## A search of crystals that contain hafnium for a given elastic constant C33

The elastic constant C33 is to be calculated with r2SCAN in VASP, one crystal at a time, until one of 13 crystals that contain hafnium is found with a value of 264.72 GPa, within 10.00 GPa.

The volume per atom of each candidate is known from earlier calculations and is listed in the table below.

```
candidate  structure  volume per atom (Å³)
HfSiGe2        P-4m2                  24.7
Ba2HfTiO6       P4mm                  13.7
MgHfO3           R3m                  13.8
HfTaGe        I4/mmm                  18.2
HfWC            P3m1                  14.0
HfTaB2        P4/mmm                  12.9
HfSe         WC type                  19.2
HfNbN2        P4/mmm                  11.2
HfCrC2        P4/mmm                  11.0
Hf2SeN2        P-3m1                  14.9
HfO2        P4_2/mnm                  12.4
HfWSi           P3m1                  17.8
Hf2SiGeO8      I-4m2                  11.1
```

The choice of candidates is guided by a trend seen in earlier results for crystals that contain hafnium: where the volume per atom is larger, the elastic constant C33 is mostly lower. Candidate 1 is HfNbN2, giving 602.63 GPa. Because the last result exceeds the target, HfSe is taken next for its larger volume per atom of 19.2 Å³. Its result is 257.59 GPa. That is within the tolerance, so this is the crystal the search was meant to find.